Matching a wanted substitution energy within a set of hafnium-doped crystals

The task is to find a crystal with a substitution energy of 0.12 eV, within 0.03 eV. There are 11 hafnium-doped crystals to choose from. We calculate them one by one with r2SCAN+SOC in the unnamed plane-wave code. Below is the change in volume per atom of each candidate, as found in earlier calculations.

```
candidate,crystal structure,defect,change in volume (%)
Cu2ZnSnS4,I-4,"Hf-doped, cell of 40 atoms",2.32
Sc5Ge3,P6_3/mcm,"Hf-doped, cell of 32 atoms",-0.28
LiZrAlPd,F-43m,"Hf-doped, cell of 32 atoms",-0.27
Nb3In,Pm-3n,"Hf-doped, cell of 32 atoms",0.74
TiCoSi,P-62m,"Hf-doped, cell of 27 atoms",1.31
TiNbAl2Ru4,R-3m,"Hf-doped, cell of 32 atoms",0.49
ScAl2,cubic Laves,"Hf-doped, cell of 24 atoms",-0.78
YP5,P2_1/m,"Hf-doped, cell of 36 atoms",-2.62
InN,wurtzite,"Hf-doped, cell of 36 atoms",0.27
VB2,P6/mmm,"Hf-doped, cell of 24 atoms",3.80
Sc,fcc,"Hf-doped, cell of 27 atoms",-0.68
```

We choose the next candidate with a rule from earlier results. For hafnium-doped crystals, the substitution energy is mostly lower when the change in volume per atom is larger. The first candidate is Hf-doped Cu2ZnSnS4. Its substitution energy comes out as 0.04 eV. The result is too low. A crystal with a smaller change in volume per atom should help. We choose Hf-doped TiCoSi, at 1.31 %, and get 0.10 eV. So this is the crystal we were looking for.